### Screening crystals of space group I-4m2 that contain selenium by effective electron mass

Among 13 crystals of space group I-4m2 that contain selenium, one with an effective electron mass of 0.05 mₑ is sought, within 0.01 mₑ. The candidates are calculated one by one with PBEsol in VASP 6.6.1. Earlier calculations give the minimum direct gap for every candidate. They are listed here.

```
candidate   minimum direct gap (eV)
Be4CdSe5                      2.224
Be4CdSe3S2                    2.041
Mg5Se4S                       2.594
Mg3Hg2Se5                     0.563
Cd2PbSe3                      0.897
Mg2HgTe2Se                    0.738
Cd3TeSe2                      0.392
ScSnSe2I                      0.537
Mg3Te2Se                      2.088
BeCd2Te2Se                    0.945
Zn2CdTe2Se                    0.754
Mg2HgSe2S                     1.025
Zn3SeS2                       1.700
```

Candidates are chosen with one trend in mind. In earlier results for crystals of space group I-4m2 that contain selenium, those with a larger minimum direct gap mostly show a larger effective electron mass.

For Cd2PbSe3, the first candidate, the effective electron mass is 0.25 mₑ. This is too high. So a crystal with a smaller minimum direct gap is next: ScSnSe2I, with 0.537 eV. It gives 0.19 mₑ. This lies above the target. Next is Cd3TeSe2, whose minimum direct gap is smaller, at 0.392 eV. Its result is 0.04 mₑ. This matches the target of 0.05 mₑ within the tolerance. The search ends with this crystal.